Finding the biaxial strain in the (001) plane at which TiO2 (rutile) attains a chosen density

At what biaxial strain in the (001) plane does TiO2 (rutile) reach a density of 4.152 g/cm³, within 0.010 g/cm³? I addressed this with a series of Buckingham calculations in LAMMPS. Calculations can be carried out only at the following settings: 0, +1.2, +2.4 and +3.6 %.

The initial calculation at 0 % resulted in 4.367 g/cm³. The value obtained so far was too high. Since stretching a crystal usually lowers its density, I chose +1.2 % as the next setting, which gave 4.297 g/cm³.

The last two runs, joined by a straight line, point to about +3.7 %. At +3.6 %, the closest available setting, I obtained 4.155 g/cm³. This lies within the tolerance around the target of 4.152 g/cm³, so I ended the search after three runs.